## A scan over the pressure to reach a wanted change in volume per atom for Ba2SrTi3O9 (Cmmm)

The question here is at which pressure the change in volume per atom of Ba2SrTi3O9 (Cmmm) reaches −4.5 %, within 0.3 %. We answer it with CHGNet 0.3.0 calculations in the chgnet package. Runs can be done at 4, 8, 12 and 16 GPa, but not at any setting in between or beyond.

The first run, at 4 GPa, gives −2.3 %. The first run used the setting at one end of the range, and its value came out too high. That leaves only settings on one side, so the next run uses 12 GPa. It gives −6.1 %.

From a straight line through the two latest results, the target should be reached at about 8.6 GPa. Running at 8 GPa, the nearest option, gives −4.4 %. That is close enough to the target of −4.5 %, so the search ends after three runs.

The following table gathers the runs above, listed in the sequence in which they were performed.

| pressure (GPa) | change in volume (%) |
|---|---|
| 4 | −2.3 |
| 12 | −6.1 |
| 8 | −4.4 |